## Target work function for Au (fcc): search over thickness of a film with (001) faces

The aim is to find the thickness of a film with (001) faces at which Au (fcc) has a work function of 5.199 eV, to within 0.010 eV. Calculations use PBEsol in Quantum ESPRESSO. The setting can take the values 4.1, 6.1, 8.2 and 10.2 Å, and runs at intermediate settings are not possible.

The first run, at 4.1 Å, gives 5.391 eV. Run one was made at the edge of the available settings. Its value was too high, which leaves settings on one side only. Setting 6.1 Å comes next and gives 5.289 eV. Going further in the same direction, the run at 8.2 Å gives 5.196 eV. With this, the target is met and the search is complete.

The runs from this report are summarised below in the order they were made.

| thickness (Å) | work function (eV) |
|---|---|
| 4.1 | 5.391 |
| 6.1 | 5.289 |
| 8.2 | 5.196 |